## Search over biaxial strain in the (001) plane for a target volume per atom of ZnCoNiSn (P4mm)

This search looked for the biaxial strain in the (001) plane that brought the volume per atom of ZnCoNiSn (P4mm) to 13.77 Å³, within 0.03 Å³, using PBE calculations in VASP. The calculations could be set up only at the following settings: -2.4, -1.2, 0, +1.2 and +2.4 %.

At 0 %, the first result was 13.89 Å³. The value so far was too high. Since stretching a crystal usually gives it more volume, the next run used -2.4 %, which gave 13.65 Å³. A linear estimate from the last two runs put the target at about -1.2 %, so the next run was at -1.2 %, the closest setting available. It gave 13.75 Å³. This met the target within the tolerance. In all, three runs were made.